Target: a volume per atom of 8.674 Å³ for CoO (R-3m), within 0.009 Å³. The setting to vary is the strain along [1-100] under uniaxial stress. All runs use PBEsol in VASP. Settings are fixed in advance. They are -2.4, -1.2, 0, +1.2 and +2.4 %, and runs are possible at these only.

At 0 %, the first calculation gives 8.722 Å³.

The value so far is too high. It is known that stretching a crystal usually gives it more volume. The next setting is therefore -1.2 %. It gives 8.677 Å³. This lies within the tolerance. The search took two runs.